Here is a search problem. For AlP (zinc blende), at which pressure does the density come to 2.507 g/cm³ within 0.008 g/cm³? The runs use PET-OMAD-S in UPET. Keep in mind that results can be obtained for 0, 1.5, 3 and 6 GPa only, so those are the settings we can check.

Our first try is at 0 GPa, and it comes out at 2.351 g/cm³.

With the result too low, we use a piece of physics: pressure raises the density. That puts the next setting at 1.5 GPa, and the calculation gives 2.393 g/cm³.

Using a linear estimate through the last two points gives about 5.6 GPa. The nearest setting is 6 GPa, and there the value is 2.505 g/cm³.

This meets the target of 2.507 g/cm³ within the tolerance, which took three runs in all.